# Matching a target effective electron mass within a set of crystals that contain hafnium

Among 9 crystals that contain hafnium, we look for one with an effective electron mass of 0.43 mₑ within 0.02 mₑ, calculating the effective electron mass with LDA in Quantum ESPRESSO 7.5 for one candidate at a time. The crystal structures come from an earlier relaxation with PBE+D3(BJ).

The table below collects the band gap of every candidate from earlier calculations.

```
candidate	band gap (eV)
HfPtS4 (P2/m)	0.567
HfIN (R-3m)	0.847
HfTi3N4Cl4 (Cmm2)	0.741
HfCdCl6 (R3)	3.458
HfBrN (R-3m)	1.760
HfNCl (R-3m)	2.108
HfSnO4 (P-3m1)	2.171
ZrHfS4 (P-3m1)	0.609
ZrHfTi2O8 (Pmm2)	2.199
```

For crystals that contain hafnium, earlier results link a larger band gap to a mostly larger effective electron mass, and the search relies on this link.

For the first candidate, HfBrN, the calculation yields 0.97 mₑ.

To bring the result down, we take a crystal with a smaller band gap, namely HfPtS4 at 0.567 eV. Its result is 0.43 mₑ.

With this value within the tolerance, the search has found its crystal after two runs.